The search runs over 10 crystals that contain boron. The target minimum direct gap is 3.145 eV, within 0.400 eV. One candidate at a time gets a G0W0@LDA calculation in ABINIT 10.8.3. Before these calculations, the crystal structures had been relaxed. The method for that was PBE.

The mean atomic mass is available for all candidates. Here are the values:

| candidate | structure | mean atomic mass (u) |
|---|---|---|
| BP | wurtzite | 20.9 |
| BN | wurtzite | 12.4 |
| BN | zinc blende | 12.4 |
| InBN2 | P3m1 | 38.4 |
| AlB2SbP2 | P3m1 | 38.7 |
| AlBN2 | P3m1 | 16.5 |
| ScBN2 | P3m1 | 20.9 |
| BP | zinc blende | 20.9 |
| BPO4 | I-4 | 17.6 |
| BAs | wurtzite | 42.9 |

Earlier results for crystals that contain boron show a trend. Those with a higher mean atomic mass mostly have a smaller minimum direct gap. We use this to guide the choice.

Take BAs first. It gives 2.678 eV.

We fell short. So we pick AlB2SbP2, which has a lower mean atomic mass of 38.7 u. The result is 1.089 eV.

The result for AlB2SbP2 moved away from the target. That goes against the rule of thumb. So the mean atomic mass is not all that matters. We fell short. So we pick InBN2, which has a lower mean atomic mass of 38.4 u. The result is 1.612 eV.

The result is too low, so the next mean atomic mass should be lower. ScBN2 has 20.9 u. It gives 3.110 eV.

This is close enough to 3.145 eV. So this crystal is the one we wanted.